The question here is which pressure sets the Fermi velocity of La (bcc) to 3.067 ×10⁵ m/s, within 0.020 ×10⁵ m/s, and we answer it with r2SCAN calculations in GPAW. The available settings are 0, 1, 2 and 4 GPa, and no others.

Our first run uses 4 GPa and returns 3.333 ×10⁵ m/s.

A first result above the target at the outermost setting leaves only one direction open. The search therefore turns to 1 GPa and finds 3.054 ×10⁵ m/s.

The value falls within the tolerance, and the search concludes here.